The task is to find the pressure that brings the volume per atom of MgZnO2 (C2/m) to 8.834 Å³, within 0.020 Å³, using rigid-ion Morse in LAMMPS. Here the choice is fixed in advance: a run is possible at 0, 2.5, 5, 7.5 and 10 GPa and at no other setting.

First we try 0 GPa, which gives 9.287 Å³.

So far the result is too high. We know that pressure lowers the volume per atom. That points us to 5 GPa, which comes out at 9.048 Å³.

Put a straight line through the last two results and it crosses the target around 9.5 GPa. The closest setting on offer is 10 GPa, which gives 8.841 Å³.

Close enough to 8.834 Å³, and the search ends after three runs.